The goal is to find the thickness of a film with (001) faces at which the band gap for HfO2 (rutile) comes to 5.18 eV, within 0.05 eV. I ran HSE06@PBE calculations in GPAW at several settings. The structures themselves come from an earlier relaxation with PBE, not with the method used here. Keep in mind that runs are only possible at 4.9, 8.1, 11.3 and 14.6 Å, so the answer has to be one of those settings.

Starting at 11.3 Å, the result is 5.08 eV. The value is below the target, but a single run doesn't show the direction. A second run at 4.9 Å gives 4.11 eV. Since the step went the wrong way, I tried 14.6 Å on the other side instead, which gives 5.20 eV. Good enough, as it's inside the tolerance, and the search ends there.

Here are all the runs described above, in the order I ran them:

| thickness (Å) | band gap (eV) |
|---|---|
| 11.3 | 5.08 |
| 4.9 | 4.11 |
| 14.6 | 5.20 |